### Worked example: tuning the lattice parameter c of ZrRe2 (P6_3/mmc) through the share of Zr replaced by Ti

For ZrRe2 (P6_3/mmc), we look for the share of Zr replaced by Ti at which the lattice parameter c comes to 8.5419 Å, allowing a deviation of 0.0100 Å. Each run uses PBEsol in the unnamed plane-wave code. Calculations are available only at the following settings: 0, 25, 50, 75 and 100 %.

To start, we try 0 %, which gives 8.5979 Å.

Our first choice was an extreme setting, and it produced a value that is too high. Only one side of the range is left to search. Running 25 % gives 8.5393 Å.

With this result inside the tolerance, the search ends after two runs.